## Memo: biaxial strain in the (10-10) plane needed to reach a target band gap for AlH3 (R-3c)

The task is to locate the biaxial strain in the (10-10) plane at which AlH3 (R-3c) reaches a band gap of 2.86 eV, with a tolerance of 0.03 eV. Calculations were done with r2SCAN in VASP 6.6.1. Runs are available only at -1, 0, +1 and +2 %.

First, at +2 %: 2.68 eV.

Run one was made at the end of the range and returned too low a value. That leaves settings on one side only. +1 % comes next and gives 2.88 eV.

Since this is within tolerance, the search ends after two runs.